This work finds, by PBE calculations with the unnamed plane-wave code, the share of Sc replaced by Ga for which the volume per atom of Sc3AlN4 (C2/m) equals 9.35 Å³ to within 0.07 Å³. The accessible settings are limited to 0, 33.3, 66.7 and 100 %.

We start at 66.7 % and obtain 9.89 Å³.
Above target after one run, the search continues at 100 %, with a result of 9.40 Å³.
This value is within the tolerance, and the search stops here after two runs.